A substitution energy of 1.892 eV, to within 0.100 eV, is wanted from among 10 silver-doped crystals. The substitution energy is worked out in the unnamed plane-wave code with PBEsol, one crystal at a time.

Each candidate has a known distance to the site's neighbours from earlier calculations. They are as follows.

| candidate | crystal structure | defect | mean distance to neighbours (Å) |
|---|---|---|---|
| Pt4Si3Ge | Pm | Ag-doped, cell of 32 atoms | 2.71 |
| TiReSi | P-62m | Ag-doped, cell of 27 atoms | 2.49 |
| Pb2SeS | P4/mmm | Ag-doped, cell of 32 atoms | 2.91 |
| LiHg3 | P6_3/mmc | Ag-doped, +1.2% biaxial strain in the (0001) plane, cell of 24 atoms | 3.07 |
| NaLiAl2O4 | C2/m | Ag-doped, cell of 32 atoms | 2.33 |
| Zn3CdSO3 | Pm | Ag-doped, +1.5% biaxial strain in the (001) plane, cell of 32 atoms | 2.33 |
| TiZnO3 | R-3 | Ag-doped, cell of 40 atoms | 2.22 |
| Zn2GaCuS4 | I-42m | Ag-doped, cell of 32 atoms | 2.44 |
| CaZnNiP2 | I-4m2 | Ag-doped, cell of 25 atoms | 2.57 |
| LiCl | rock salt | Ag-doped, cell of 54 atoms | 2.66 |

In earlier results for silver-doped crystals, the substitution energy was mostly lower where the distance to the site's neighbours was larger. This rule, limited to silver-doped crystals, informs the selection. First candidate: Ag-doped Zn3CdSO3. It gives 2.287 eV. Above the target, so the search moves to a larger distance to the site's neighbours. Ag-doped Zn2GaCuS4, with 2.44 Å, gives 1.874 eV. This crystal is the one sought. The search is complete after two runs.